At which pressure does Fe2CoNi (P4/mmm) have a volume per atom of 10.666 Å³? Tolerance 0.020 Å³. Runs use PBEsol in VASP. Settings are limited to 0, 2.5, 5 and 7.5 GPa. Other values cannot be run.

First run at 2.5 GPa: 10.852 Å³.

So far the value is too high. We know that pressure lowers the volume per atom. That points to 5 GPa, which gives 10.734 Å³.

From a straight line through the last two results: about 6.4 GPa. Nearest setting, 7.5 GPa, gives 10.624 Å³.

Target 10.666 Å³ sits between 5 GPa and 7.5 GPa. No available setting in between. Neither result is within the tolerance. Closest: 7.5 GPa, 10.624 Å³. Straight-line estimate for the target: about 6.5 GPa.